Here we look for a crystal with a mean nearest-neighbour distance of 1.545 Å, within 0.030 Å, among 17 crystals that contain boron. One candidate at a time is calculated with GFN1-xTB using tblite 0.8.0. As a starting point, the known mean atomic mass of every candidate is listed in the table below.

<table>
<tr><th>candidate</th><th>structure</th><th>mean atomic mass (u)</th></tr>
<tr><td>B12Bi2SbAs3P6</td><td>Pm</td><td>45.00</td></tr>
<tr><td>B3AsN2</td><td>Cm</td><td>22.56</td></tr>
<tr><td>GaB3As2N2</td><td>P3m1</td><td>35.00</td></tr>
<tr><td>BN</td><td>zinc blende</td><td>12.41</td></tr>
<tr><td>AlB3P2N2</td><td>Imm2</td><td>18.67</td></tr>
<tr><td>Al2GaBP4</td><td>Pm</td><td>32.30</td></tr>
<tr><td>B4PN3</td><td>Cm</td><td>14.53</td></tr>
<tr><td>B2PN</td><td>P4/mmm</td><td>16.65</td></tr>
<tr><td>B2PN</td><td>Ima2</td><td>16.65</td></tr>
<tr><td>AlB6As3N4</td><td>Cm</td><td>26.62</td></tr>
<tr><td>AlB3PN3</td><td>Cm</td><td>16.55</td></tr>
<tr><td>B6AsP2N3</td><td>Cm</td><td>20.31</td></tr>
<tr><td>B4P3N</td><td>P6_3mc</td><td>18.77</td></tr>
<tr><td>B2AsP</td><td>Cm</td><td>31.88</td></tr>
<tr><td>InB7P4N4</td><td>Pmm2</td><td>23.15</td></tr>
<tr><td>Ga5BAs6</td><td>Pmm2</td><td>67.41</td></tr>
<tr><td>GaB5As2N4</td><td>Amm2</td><td>27.47</td></tr>
</table>

What do earlier results for crystals that contain boron tell us? Mostly, a higher mean atomic mass goes together with a larger mean nearest-neighbour distance, and we will let this guide the choice.

The first candidate is AlB3P2N2, and its mean nearest-neighbour distance comes out as 1.732 Å. That is too high, so next is a crystal with a lower mean atomic mass: BN, at 12.41 u. It gives 1.564 Å. This is the crystal we were looking for, so the search is finished.